Using LDA in VASP 6.6.1, the Fermi velocity is calculated for candidates from 8 crystals with the fluorite structure in turn until one lies within 0.200 ×10⁵ m/s of 5.253 ×10⁵ m/s.

Earlier calculations provide the mean nearest-neighbour distance of all candidates. They are collected in the table below.

| candidate | mean nearest-neighbour distance (Å) |
|---|---|
| WSi2 | 2.52 |
| HfSe2 | 2.78 |
| ZrH2 | 2.05 |
| CoMo2 | 2.44 |
| AuSb2 | 2.92 |
| NbO2 | 2.13 |
| LuH2 | 2.13 |
| CoCu2 | 2.31 |

The choice is guided by earlier results for crystals with the fluorite structure: a higher Fermi velocity is mostly found where the mean nearest-neighbour distance is larger. The first candidate is AuSb2, with a Fermi velocity of 11.451 ×10⁵ m/s. The result is too high, so the next candidate has a smaller mean nearest-neighbour distance: CoCu2, at 2.31 Å. It gives 1.353 ×10⁵ m/s. Joining the two most recent results by a straight line indicates a mean nearest-neighbour distance of about 2.55 Å. Among those left, WSi2 (2.52 Å) lies nearest and gives 5.116 ×10⁵ m/s. This crystal is the one that was looked for, and the search ends here.